# Finding a target band gap among crystals of space group R3m

Among 9 crystals of space group R3m, the question is which has a band gap of 2.08 eV, within 0.07 eV. To answer it, candidates are calculated in turn with PBEsol+U in Quantum ESPRESSO. Before these calculations, the structures had been relaxed with another method, PBEsol. The mean atomic mass of each candidate is already known and is listed in the table below.

| candidate | mean atomic mass (u) |
|---|---|
| Hg5SeS4 | 121.0 |
| BaTiO3 | 46.6 |
| CuCSN | 30.4 |
| MgTiO3 | 24.0 |
| CaTiO3 | 27.2 |
| Zn2In2CdO6 | 51.7 |
| ZnAlInO4 | 38.7 |
| SrTiO3 | 36.7 |
| AlInCdO4 | 45.5 |

To choose among the candidates, we use what earlier results for crystals of space group R3m show: a higher mean atomic mass mostly comes with a smaller band gap.

1. First calculated is Zn2In2CdO6, and the result is 0.67 eV.
2. The value is too low. A lower mean atomic mass should help, so MgTiO3 (24.0 u) is next. Its result is 2.23 eV.
3. A linear estimate through the last two results gives a mean atomic mass of about 26.7 u. Next is CaTiO3, with 27.2 u, the closest among the remaining candidates. The result is 2.54 eV.
4. The rule of thumb fails for CaTiO3, whose result lies further from the target. Something besides the mean atomic mass plays a part, and the search continues. Since the result lies above the target, we turn to a crystal with a higher mean atomic mass. This is ZnAlInO4, at 38.7 u, and it gives 2.08 eV.

The search ends with this crystal, after four runs.